**Al5Ga2InSb2As6 (Pm): strain along [010] under uniaxial stress required for a specified minimum direct gap**

Target: a minimum direct gap of 0.52 eV for Al5Ga2InSb2As6 (Pm), within 0.01 eV. Setting varied: strain along [010] under uniaxial stress. Each run is calculated with PBEsol in GPAW 26.7.0. The set of permitted settings is limited to -2, -1, 0, +1 and +2 %.

The search starts at 0 %, where the result is 0.60 eV. Too high, but a single run cannot show which way to move. The second run, at +2 %, yields 0.64 eV. The last step went the wrong way. The next run is at −1 %, on the other side, and gives 0.57 eV. The linear estimate from the last two runs is about −3.1 %. The run at −2 %, the closest available setting, gives 0.52 eV. This is within the tolerance of the target, and the search ends after four runs.